At which strain along [1-100] under uniaxial stress does the volume per atom of LaCu3Pt2 (P6/mmm) reach 16.48 Å³, within 0.01 Å³? Calculations with PBEsol in VASP 6.6.1 are used to answer this question. Within this study, a crystal can be computed at -1.6, -0.8, 0, +0.8 and +1.6 % only.

At −0.8 %, the starting point, the calculation returns 16.38 Å³. It is well established that stretching a crystal usually gives it more volume. As the current result was too low, the setting 0 % was the sensible next choice, and it returned 16.43 Å³. The two latest results, joined by a straight line, suggest about +0.80 %. At +0.8 %, the closest available value, the calculation gives 16.48 Å³. The value is acceptably close to 16.48 Å³, and no further runs are required.